We want to find the share of Ge replaced by Si at which Ge3N4 (I-43d) has a transverse speed of sound of 6.815 km/s, allowing 0.100 km/s either way. Each run is a calculation with r2SCAN in the unnamed code. Runs are available at 0, 16.7, 50, 83.3 and 100 % and at no other settings.

The first run, at 83.3 %, gives 6.272 km/s. Since the value is too low and one run gives no direction, we probe at 16.7 %. This gives 4.681 km/s. That was the wrong direction. Turning around, we try 100 % and get 6.875 km/s. We are now close enough to the target of 6.815 km/s, and the search is complete after three runs.

It helps to collect all the runs in one place, so the table below gives them in the order they were made.

\begin{tabular}{lr}
\hline
share replaced (\%) & transverse speed of sound (km/s) \\
\hline
83.3 & 6.272 \\
16.7 & 4.681 \\
100 & 6.875 \\
\hline
\end{tabular}